I need the pressure at which Al2B3P2N3 (Cm) has a density of 3.54 g/cm³, with a tolerance of 0.02 g/cm³. To find it I ran SevenNet-0 calculations in SevenNet 0.13.0 at several settings. My runs are limited to 0, 5, 10 and 15 GPa.

Starting point: 0 GPa, with a result of 3.20 g/cm³. The value so far is too low. Since pressure raises the density, I moved to 5 GPa, which gave 3.32 g/cm³. The straight line through the last two results meets the target at about 14.2 GPa. At 15 GPa, the closest setting, the result is 3.53 g/cm³. This value is acceptable, and I stopped the search.